We look for the biaxial strain in the (001) plane that brings the band gap of Cs2HgF4 (I4/mmm) to 4.0 eV (tolerance 0.1 eV), using B3LYP in VASP. The crystal structures come from an earlier relaxation with LDA. Runs are possible only at -3, -1.5, 0, +1.5 and +3 %.

We start at -1.5 % and get 3.8 eV. The value is too low. To learn which way it moves, we run at -3 % as well and obtain 3.6 eV. A linear estimate places the target at about 0.0 %. Since 0 % is the nearest available setting, the next run uses it and gives 4.0 eV. This meets the target of 4.0 eV within the tolerance, and the search stops.